The task is to find the number of layers that gives MgCl2 (CdI2 type) an electron affinity of 1.57 eV, to within 0.01 eV. The runs use PBE0@PBE in GPAW. The geometries come from an earlier relaxation with PBE+D3(BJ). Calculations are available only at the following settings: 1, 2, 3 and 4 layers.

Starting at 1 layer, the run gives 1.41 eV.

The opening run took the outermost setting and fell short of the target. This leaves a single direction open. Moving to 3 layers gives 1.57 eV.

That falls within the tolerance, which ends the search. It took two runs in total.